Biaxial strain in the (0001) plane and the minimum direct gap of LiNbO2 (P6_3/mmc)

For LiNbO2 (P6_3/mmc), the question was at which biaxial strain in the (0001) plane its minimum direct gap would equal 1.603 eV, within 0.005 eV. It was answered with PBE calculations run in VASP 6.6.1. No runs were possible at settings other than -0.5, 0, +0.5 and +1 %.

The first run, at 0 %, gave 1.633 eV. Since the result was too high and a single run did not show the direction, +0.5 % was tried next. The value there was 1.600 eV. That value was close enough to 1.603 eV, and the search stopped there, having taken two runs. Exactly 1.603 eV would have been reached at about +0.455 %, interpolating between the runs.